This entry looks for the biaxial strain in the (001) plane at which ZnS (zinc blende) has a band gap of 1.934 eV, within 0.009 eV. The runs use PBEsol in Quantum ESPRESSO 7.5. Runs are available only at -2, -1, 0, +1 and +2 %.

The first calculation is done at 0 %. It gives 2.095 eV.

This is too high. One run does not show which way to go, so a second run is made at +2 %. It gives 1.930 eV.

This is within tolerance. The search ends at +2 %, with 1.930 eV, after two runs.